**Finding the pressure that gives TiWO5 (I4mm) a target volume per atom**

The question here is at which pressure the volume per atom of TiWO5 (I4mm) reaches 16.75 Å³, within 0.10 Å³. We answer it with vdW-DF-cx calculations in SIESTA. Only the following settings are available for runs: 0, 4, 8, 12 and 16 GPa.

The first run, at 0 GPa, gives 17.50 Å³. Running 8 GPa next gives 16.44 Å³. This setting was chosen because the value was too high and pressure lowers the volume per atom. From the last two runs, a linear estimate lands at about 5.7 GPa. The closest setting we have is 4 GPa. There the value is 16.96 Å³. Between 4 GPa and 8 GPa, two adjacent settings, the result crosses 16.75 Å³, but neither lands within the tolerance. The nearest result is 16.96 Å³, from 4 GPa. Interpolating linearly between them gives an estimate of about 5.6 GPa.

Every run so far appears in the table below, in the order in which it was made.

| pressure (GPa) | volume per atom (Å³) |
|---|---|
| 0 | 17.50 |
| 8 | 16.44 |
| 4 | 16.96 |